**On the choice of share of Se replaced by Te for a given mean nearest-neighbour distance of GaAg2BSe4 (I-4)**

This search seeks the share of Se replaced by Te for which GaAg2BSe4 (I-4) has a mean nearest-neighbour distance of 2.365 Å, with a tolerance of 0.010 Å. Each run is an r2SCAN calculation performed in the unnamed code. Within this study, a crystal can be evaluated at 0, 25, 50, 75 and 100 % only.

The initial setting is 25 %. This gives 2.296 Å. This is below the target, and a single run does not show in which direction to move. A second run is therefore made at 0 %, giving 2.267 Å. The last two results, joined by a straight line, point to about 84 %. Calculation at the nearest available setting, 75 %, returns 2.363 Å. This value satisfies the tolerance, and the search therefore ends.